Matching a required substitution energy among titanium-doped crystals that contain carbon

Among 13 titanium-doped crystals that contain carbon, which one reaches a substitution energy of -0.70 eV within 0.09 eV? PBEsol calculations in the unnamed plane-wave code test one candidate at a time.

The following table lists the distance to the site's neighbours for every candidate, taken from earlier calculations.

| candidate | crystal structure | defect | mean distance to neighbours (Å) |
|---|---|---|---|
| TaVC2 | R-3m | Ti-doped, cell of 28 atoms | 2.158 |
| HfNbC2 | P4/mmm | Ti-doped, cell of 32 atoms | 2.213 |
| Hf4WC5 | R-3m | Ti-doped, cell of 30 atoms | 2.230 |
| Ta3CN2 | R32 | Ti-doped, cell of 24 atoms | 2.219 |
| Nb2W2CN3 | Pm | Ti-doped, cell of 24 atoms | 2.199 |
| Hf2CN | P-3m1 | Ti-doped, cell of 36 atoms | 2.241 |
| Hf2CO | R-3m | Ti-doped, cell of 28 atoms | 2.257 |
| TaC | rock salt | Ti-doped, cell of 54 atoms | 2.203 |
| W2C | P-31m | Ti-doped, cell of 27 atoms | 2.098 |
| TaNb2C3 | P2/m | Ti-doped, cell of 24 atoms | 2.198 |
| ZrTa4C5 | C2/m | Ti-doped, cell of 30 atoms | 2.215 |
| ZrTa2C3 | P-3m1 | Ti-doped, cell of 24 atoms | 2.242 |
| Zr5C3N2 | R-3m | Ti-doped, cell of 30 atoms | 2.245 |

For titanium-doped crystals that contain carbon, earlier results link a larger distance to the site's neighbours to a higher substitution energy in most cases. The choice of the next candidate follows this trend.

The calculation for Ti-doped HfNbC2 comes first and yields 0.17 eV.

Since the value lies above the target, Ti-doped TaVC2 is chosen next for its smaller distance to the site's neighbours of 2.158 Å. It yields -0.85 eV.

To raise the result, a crystal with a larger distance to the site's neighbours is taken: Ti-doped TaNb2C3 (2.198 Å). Its result is -0.70 eV.

This is the crystal that was looked for, and the search stops here.